The question here is which pressure gives ZnSnO2 (P2_1/m) a lattice parameter c of 7.0210 Å, within 0.0200 Å. We calculate the lattice parameter c with rev-vdW-DF2, using VASP 6.6.1. Only the settings 0, 5, 10 and 15 GPa are open to us for calculations.

The first run, at 5 GPa, gives 7.2177 Å. The current value is too high, and pressure usually shortens the lattice parameters. The next setting is therefore 15 GPa. It returns 6.9584 Å. The target lies between the results at 5 GPa and 15 GPa, so we run next at 10 GPa, between the two. This gives 7.0785 Å. The target of 7.0210 Å lies between the results for 10 GPa and 15 GPa, two neighbouring settings, but neither result falls within the tolerance. The closest is 10 GPa, with 7.0785 Å. A straight line between the two results reaches the target at about 12.4 GPa.